This search looked among 10 crystals that contain lanthanum for one with an entropy at 298 K of 40.18 J/(K·mol of atoms), within 0.40 J/(K·mol of atoms), calculating one candidate after another with PET-OMAD-S in UPET 0.3.1.

The candidates, with their volume per atom from earlier calculations, were as follows.

```
candidate,volume per atom (Å³)
La4PS3 (Pm-3m),25.12
La4P3S (Pm-3m),26.39
LaAgPb2 (P4/nmm),26.72
LaOs2Si2 (I4/mmm),17.57
La4P3Se (Pm-3m),27.04
La4P3Te (Pm-3m),28.49
LaIrSi3 (I4mm),17.67
LaRh2Si2 (I4/mmm),17.13
LaNi2 (cubic Laves),15.77
LaCo2Si2 (I4/mmm),15.53
```

For crystals that contain lanthanum, a larger volume per atom had mostly gone with a higher entropy at 298 K in earlier results, and this was used to decide which candidate to try. The first candidate was LaRh2Si2, with an entropy at 298 K of 29.11 J/(K·mol of atoms). This was too low, so a crystal with a larger volume per atom came next: La4PS3, whose volume per atom was 25.12 Å³. It gave 35.33 J/(K·mol of atoms). Being too low, the result pointed to a larger volume per atom. La4P3Te (28.49 Å³) was calculated next and gave 40.09 J/(K·mol of atoms). This one fell within the tolerance and was taken as the result of the search for 40.18 J/(K·mol of atoms).